Among 14 crystals of space group C2/m, the task is to find one with a Debye temperature of 208.33 K, within 20.00 K. The Debye temperature is calculated with SevenNet-0 in SevenNet 0.13.0, one candidate at a time.

The table below lists the mean atomic mass of each candidate, which is already known.

| candidate | mean atomic mass (u) |
|---|---|
| LaScCu2O4 | 46.9 |
| NaLi3H8Cl4O4 | 12.9 |
| HfZn3AlGa2 | 77.3 |
| Na3Ti2CoO6 | 26.6 |
| Co2NiRuSi8 | 41.9 |
| Al4SnO8 | 27.3 |
| Fe2PdPt | 103.3 |
| Al4SiO8 | 20.3 |
| Lu2AlGaO6 | 54.3 |
| Hf5As5O2 | 108.3 |
| Fe2Sb2O7 | 42.5 |
| SiGeSn2O8 | 38.8 |
| CoW7 | 168.2 |
| ZrHf3Ti2N6 | 67.2 |

Among crystals of space group C2/m, a higher mean atomic mass has mostly gone together with a lower Debye temperature in earlier results, and the search uses this to choose the next candidate.

We start with SiGeSn2O8, which gives 637.18 K.

This is too high, so the next candidate has a higher mean atomic mass: Hf5As5O2, whose mean atomic mass is 108.3 u. It gives 203.89 K.

This crystal meets the requirement, and the search ends here.